# Finding the biaxial strain in the (0001) plane that sets the minimum direct gap of La4Y2O9 (R3)

For La4Y2O9 (R3), the biaxial strain in the (0001) plane is changed until the minimum direct gap is 5.996 eV, within 0.009 eV. All runs are done with B3LYP+D3(BJ)-ATM in the unnamed code. Before these calculations, the structures had been relaxed with PBEsol. Only the values -1, -0.5, 0, +0.5 and +1 % can be sampled in the calculations.

We start at 0 %. The result is 6.023 eV.

This is too high. One run does not show which way to go, so a second run is made at +0.5 %. It gives 5.979 eV. The search stops here with no result within the tolerance. The neighbouring settings 0 % and +0.5 % bracket the target of 5.996 eV. The closer one is +0.5 %, at 5.979 eV. A linear estimate between them puts the target at about +0.31 %.